Finding the biaxial strain in the (0001) plane that gives Os (hcp) a chosen density

We look for the biaxial strain in the (0001) plane at which the density of Os (hcp) reaches 23.013 g/cm³, within 0.050 g/cm³, using PBEsol in the unnamed plane-wave code. We can run at -1.6, -0.8, 0, +0.8 and +1.6 % only.

The first run, at -1.6 %, gives 23.321 g/cm³.

Next comes -0.8 %, chosen because stretching a crystal usually lowers its density and the value so far is too high. This run gives 23.031 g/cm³.

This lies within the tolerance of the target, so the search ends after two runs.